This search aimed to find the thickness of a film with (0001) faces that brings the electron affinity of CdSnO3 (R-3) to 4.995 eV, within 0.040 eV. All runs used PBEsol in VASP. Calculations could be set up at 5, 10, 15 and 20 Å and at no other settings.

At 20 Å, the first calculation gave 5.111 eV.

After the first run at the end of the range gave too high a value, the only settings left were on one side of it. We ran 15 Å next. The result was 5.000 eV. This was close enough to 4.995 eV, which ended the search after two runs.